## Search over strain along [1-100] under uniaxial stress for a target mean nearest-neighbour distance of Bi3SbTe3S3 (R3m)

To find out which strain along [1-100] under uniaxial stress brought the mean nearest-neighbour distance of Bi3SbTe3S3 (R3m) to 2.9173 Å (within 0.0001 Å), I did a series of calculations in SIESTA with LDA. Only the settings -1, 0, +1 and +2 % were available for runs, so I could not check anything in between.

The starting point was 0 %, and the run there gave 2.9164 Å.

Since stretching a crystal usually moves its atoms apart and the current value was too low, the next run went to +2 %. That run gave 2.9173 Å.

Since that was close enough to 2.9173 Å, no further runs were needed.